The question was at which strain along [001] under uniaxial stress the density of Hf3NbO8 (Cmmm) reaches 9.833 g/cm³, within 0.005 g/cm³. We answered it with r2SCAN calculations in the unnamed code. Only the settings -2, -1, 0, +1 and +2 % were available for the runs.

Starting at 0 %, we obtained 9.813 g/cm³. Because stretching a crystal usually lowers its density and the last result was too low, the next setting followed directly: −2 %. Its run gave 9.857 g/cm³. Following a straight line through the last two points, the target should be reached near −0.9 %. We used −1 %, the nearest available setting, and obtained 9.835 g/cm³. This was close enough to 9.833 g/cm³, which ended the search after three runs.